We sought the share of S replaced by Te at which the density of Zn5CdSe3S3 (Cm) reaches 5.77 g/cm³, within 0.04 g/cm³, using LDA calculations in VASP. Runs can be carried out only at 0, 33.3, 66.7 and 100 %, with no intermediate settings.

The search starts at 66.7 % with a result of 5.60 g/cm³. With the value below the target and only one point available, we added a run at 100 %, which yields 5.80 g/cm³. The value is within the tolerance, which ends the search.